Strain along [0001] under uniaxial stress needed for a given mean nearest-neighbour distance in Si2GeC (P3m1)

The question here is at which strain along [0001] under uniaxial stress the mean nearest-neighbour distance of Si2GeC (P3m1) reaches 2.0093 Å, within 0.0009 Å. It is answered with LDA calculations in CP2K. For this question the available runs cover -3.6, -2.4, -1.2 and 0 % only.

A first calculation at 0 % returns 2.0152 Å. Given that stretching a crystal usually moves its atoms apart, a result that is too high calls for a move toward -1.2 %. The run there gives 2.0093 Å. The result lies within the allowed deviation from the target, so the search ends after two runs.